This search uses r2SCAN+rVV10 in VASP 6.6.1 to find out at which biaxial strain in the (0001) plane the volume per atom of AlGa5N6 (R3) comes to 10.928 Å³, within 0.020 Å³. The available settings are limited to -2.4, -1.6, -0.8 and 0 %.

First up is −2.4 %, giving 10.784 Å³.

The current value is too low. It is known that stretching a crystal usually gives it more volume, so −0.8 % is the sensible next setting. It gives 11.054 Å³.

Drawing a straight line through the last two results puts the target near −1.55 %. We run the nearest available setting, −1.6 %, and get 10.918 Å³.

Close enough to 10.928 Å³, so no further runs are needed.